Target work function of BaSi2 (P6/mmm): search over thickness of a film with (11-20) faces

Which thickness of a film with (11-20) faces gives BaSi2 (P6/mmm) a work function of 3.14 eV, within 0.01 eV? This is determined with PBEsol in GPAW. The available settings are limited to 4.1, 6.1, 8.2 and 10.2 Å.

A first run at 8.2 Å yields 3.19 eV.

The result lies above the target, and a single run gives no direction. The run at 6.1 Å gives 3.25 eV.

Wrong direction. The next run, at 10.2 Å on the other side, gives 3.13 eV.

That is close enough to the target, so the search stops here.

The runs, in the order in which they were carried out, are as follows.

```
thickness (Å)  work function (eV)
8.2                          3.19
6.1                          3.25
10.2                         3.13
```